The task is to find the pressure for which the density of Al12CuRu (Amm2) equals 3.898 g/cm³, allowing 0.020 g/cm³. Runs are done with r2SCAN in the unnamed plane-wave code. We are restricted to 0, 2.5, 5 and 10 GPa. Any other setting cannot be run.

Starting at 0 GPa gives 3.733 g/cm³.

The result is too low, and pressure raises the density. Moved to 2.5 GPa accordingly, which gives 3.817 g/cm³.

A straight line through the last two runs reaches the target at about 4.9 GPa. Nearest available setting is 5 GPa, which gives 3.897 g/cm³.

Inside the tolerance, so search finished. Total: three runs.